### Search over number of layers for a target effective electron mass of BN (Fmm2)

This search looks for the number of layers at which BN (Fmm2) reaches an effective electron mass of 0.413 mₑ, within 0.004 mₑ. I ran the calculations with LDA in CP2K 2026.2. Only the settings 1, 2, 3 and 4 layers are open to me for calculations.

I started at 2 layers and obtained 0.430 mₑ. With the value too high and only one run done, I chose 3 layers as a probe. It gave 0.412 mₑ. The result lies within the tolerance of the target, so no further runs are needed.